The question addressed here is at which strain along [001] under uniaxial stress the Fermi velocity of TiRu2Mo (P4/mmm) equals 4.515 ×10⁵ m/s to within 0.010 ×10⁵ m/s. Calculations with PBE in VASP are used to answer it. The available runs are restricted to the settings 0, +1, +2 and +3 %.

The first run, at 0 %, gives 4.240 ×10⁵ m/s.

Because the initial run was made at the extreme setting and its value was too low, the search could continue in one direction only. At +1 % the value is 4.346 ×10⁵ m/s.

The last two results, joined by a straight line, reach the target at roughly +2.6 %. At +3 %, the nearest available setting, the result is 4.516 ×10⁵ m/s.

With this result the target of 4.515 ×10⁵ m/s is met within the tolerance, and the search ends.